Using PBEsol in VASP 6.6.1, we search for the strain along [0001] under uniaxial stress at which the volume per atom of AlB2AsP2 (P3m1) equals 15.15 Å³ within 0.02 Å³. Keep in mind that runs exist for -1.2, 0, +1.2 and +2.4 % only.

Starting at 0 %, we obtain 15.02 Å³. The current value is too low. We know that stretching a crystal usually gives it more volume. That points to +2.4 % as the next setting, and it gives 15.27 Å³.

Drawing a straight line through the last two results, we expect the target at about +1.2 %. We run at the closest available setting, +1.2 %, and get 15.14 Å³. This is within the tolerance, so the search ends here.